## Searching among crystals that contain silicon for a set value of density

This search covers 14 crystals that contain silicon. The target is a density of 4.65 g/cm³, within 0.20 g/cm³. LDA calculations in GPAW are run for one candidate at a time.

Each candidate's mean atomic mass is already known. The table below shows these values.

| candidate | structure | mean atomic mass (u) |
|---|---|---|
| ZrTiSi4 | C2/m | 41.91 |
| LaNi2Si2 | I4/mmm | 62.49 |
| Sc2TiSiO7 | Cm | 25.26 |
| MoSiC2 | P3m1 | 37.01 |
| ZnSiN2 | P-6m2 | 30.37 |
| VSiGe | I4mm | 50.55 |
| Ba4ZrHfSi4O16 | P4 | 45.67 |
| LuTaSiGeO8 | I-4m2 | 48.72 |
| W2MoSi5Ge | Fmm2 | 75.19 |
| SiB4 | R-3m | 14.27 |
| SiSe2 | I-42d | 62.01 |
| ScInSi2O7 | C2 | 29.81 |
| Mg2SiPbP4 | I-4 | 50.97 |
| SiSn2Pb | P-4m2 | 118.18 |

Earlier results indicate a rule for crystals that contain silicon. Those with a higher mean atomic mass mostly show a higher density. The search relies on this rule. We start with SiSn2Pb. The calculation gives 6.35 g/cm³. Too high, so we move to a lower mean atomic mass. The candidate is W2MoSi5Ge, at 75.19 u. The calculation yields 9.33 g/cm³. W2MoSi5Ge does not follow the rule of thumb. Its result lies further from the target, so other factors besides mean atomic mass matter. To lower the result, we choose SiB4, whose mean atomic mass of 14.27 u is lower. The calculation gives 2.67 g/cm³. From a linear estimate through the last two points, the target lies at a mean atomic mass of about 32.38 u. ZnSiN2, at 30.37 u, comes closest and returns 4.56 g/cm³. This is the crystal that was looked for. No further candidates need to be checked.